**Choice of strain along [0001] under uniaxial stress for a required mean nearest-neighbour distance in ZnBeS2 (P3m1)**

This memo tracks a search on ZnBeS2 (P3m1). The strain along [0001] under uniaxial stress is varied until the mean nearest-neighbour distance is 2.1486 Å within 0.0010 Å. All runs use PBEsol in Quantum ESPRESSO 7.5. The calculations cover -2, -1, 0, +1 and +2 %. No other settings are available.

Start at 0 %. Result: 2.1548 Å.

It is known that stretching a crystal usually moves its atoms apart. The value is too high, so −2 % is the next setting. It gives 2.1428 Å.

By a straight line through the last two results, the target lies at about −1.0 %. Closest setting: −1 %. It gives 2.1486 Å.

The result is close enough to 2.1486 Å. The search ends here, after three runs.